**Finding the biaxial strain in the (001) plane that gives CdTe (rock salt) the desired density**

This section follows a search for the biaxial strain in the (001) plane that brings the density of CdTe (rock salt) to 7.125 g/cm³, with a tolerance of 0.020 g/cm³, based on MACE-MPA-0 runs in MACE 0.3.16. Runs are available at -4.5, -3, -1.5 and 0 % and at no other settings, which means the setting in question can only be one of these.

At 0 %, the first value obtained is 6.873 g/cm³. It is known that stretching a crystal usually lowers its density. With the current value too low, this pointed the search toward −3 %, and the run there gave 7.126 g/cm³. The result is within the tolerance of the target, which concludes the search. Interpolated between the runs, the setting for exactly 7.125 g/cm³ comes to about −2.99 %.